# Finding the share of Te replaced by Se at which InSbTe3 (single layer) reaches a wanted lattice parameter b

Using CP2K with PBEsol, we search for the share of Te replaced by Se at which the lattice parameter b of InSbTe3 (single layer) equals 7.0216 Å, allowing 0.0200 Å. Runs can be performed at 0, 16.7, 66.7, 83.3 and 100 %, but not at any intermediate setting.

The first calculation, at 0 %, yields 7.3955 Å.

Starting from an extreme setting, the first result came out too high. This leaves the settings on one side only, and the next run, with 16.7 %, yields 7.3303 Å.

The last two runs suggest, on a straight line, a setting of about 96 %. We use 100 % and get 6.9502 Å.

A straight line through the last two runs reaches the target at about 84 %. The nearest available setting, 83.3 %, gives 7.0345 Å.

This matches the target of 7.0216 Å within the tolerance, so the search ends.